# Selecting from nickel-doped crystals that contain nitrogen by change in volume per atom

Using r2SCAN in the unnamed plane-wave code, we calculate the change in volume per atom of 11 nickel-doped crystals that contain nitrogen one after the other until one reaches -0.74 % within 0.10 %.

The table below lists the distance to the site's neighbours for every candidate, taken from earlier calculations.

```
candidate  crystal structure                      defect  mean distance to neighbours (Å)
NbN                  WC type  Ni-doped, cell of 36 atoms                             2.32
TiN                rock salt  Ni-doped, cell of 32 atoms                             2.12
VWN2                    Imm2  Ni-doped, cell of 32 atoms                             2.23
GaN                 wurtzite  Ni-doped, cell of 36 atoms                             1.94
WN                   WC type  Ni-doped, cell of 36 atoms                             2.28
AlN                 wurtzite  Ni-doped, cell of 72 atoms                             1.94
V2N3                   P-3m1  Ni-doped, cell of 35 atoms                             2.12
Ge3N4                 P6_3/m  Ni-doped, cell of 42 atoms                             1.86
SiN2                    Pa-3  Ni-doped, cell of 48 atoms                             1.92
BN                  wurtzite  Ni-doped, cell of 72 atoms                             1.79
CuPN2                  I-42d  Ni-doped, cell of 32 atoms                             1.90
```

The choice of the next candidate follows a trend seen in earlier results for nickel-doped crystals that contain nitrogen: a larger distance to the site's neighbours mostly comes with a smaller change in volume per atom.

We take Ni-doped TiN first and obtain a change in volume per atom of -0.22 %.

This result is too high, so we turn to a crystal with a larger distance to the site's neighbours: Ni-doped WN, whose distance to the site's neighbours is 2.28 Å. It gives -0.46 %.

Too high a value calls for a larger distance to the site's neighbours. With 2.32 Å, Ni-doped NbN fits, and its calculation yields -0.76 %.

This crystal matches the target -0.74 % and ends the search after three runs.